This search finds the pressure for which the lattice parameter c of HfTa3Si4 (Pmmm) equals 7.508 Å within 0.010 Å. Calculations: PBEsol, the unnamed code. The search is limited to 0, 5, 10 and 20 GPa. Runs at other settings are not possible.

A first calculation at 0 GPa returns 7.534 Å. Because pressure usually shortens the lattice parameters, a result that is too high calls for a move toward 5 GPa. That run gives 7.485 Å. No setting meets the target. 0 GPa and 5 GPa are neighbours, and the target of 7.508 Å lies between their results. Neither is within the tolerance. The closest is 5 GPa, with 7.485 Å. A straight line between the two reaches 7.508 Å at about 2.7 GPa.